# Locating the biaxial strain in the (001) plane at which SiSn3O8 (C2/m) attains a prescribed strain normal to the plane

For SiSn3O8 (C2/m), the aim is to find the biaxial strain in the (001) plane at which the strain normal to the plane comes to 0.6 % within 0.1 %. Calculations with r2SCAN, carried out in VASP 6.6.1, settle the matter. It should be kept in mind that the available settings are restricted to -1, -0.5, +0.5 and +1 %, and no calculation can be performed between or beyond them.

The search opens with a run at +1 %, which gives -1.1 %.

It is known that a crystal that is stretched in a plane usually gets thinner across it. With the current value too low, this fixes the side on which the search must continue, and the run with +0.5 % returned -0.6 %.

On a linear estimate based on the last two runs the target lies at roughly -0.70 %. Of the settings available, -0.5 % comes closest, and there the result is 0.6 %.

The result falls within the tolerance of the target, and the search is complete after three runs.